Using PBE+D2 in Quantum ESPRESSO, I calculate the band gap of 12 crystals that contain germanium one at a time until one reaches 3.915 eV within 0.200 eV. Before these calculations, I relaxed the crystal structures with PBE.

The candidates and their known mean atomic mass are as follows.

| candidate | structure | mean atomic mass (u) |
|---|---|---|
| Si5Ge | P3m1 | 35.5 |
| Ge3C | P6_3mc | 57.5 |
| GeO2 | rutile | 34.9 |
| Si3Ge3N8 | Pm | 29.6 |
| SiGe3Sn2N8 | Pm | 42.5 |
| Ge3Sn | P6_3mc | 84.1 |
| Si3Ge3N8 | R-3m | 29.6 |
| Si5GeN8 | Pm | 23.2 |
| Si3Ge | R3m | 39.2 |
| Zr2SiGeO8 | I-4 | 34.3 |
| Ge3Sn3N8 | Pm | 49.0 |
| GeO2 | P6_222 | 34.9 |

Earlier results for crystals that contain germanium show that those with a higher mean atomic mass mostly have a smaller value of band gap. I use this to choose the next candidate.

I start with Ge3C, which gives 0.000 eV.

Too low, so I move to a lower mean atomic mass and pick Si5GeN8 (23.2 u). The result is 3.943 eV.

This crystal meets the target, and I end the search.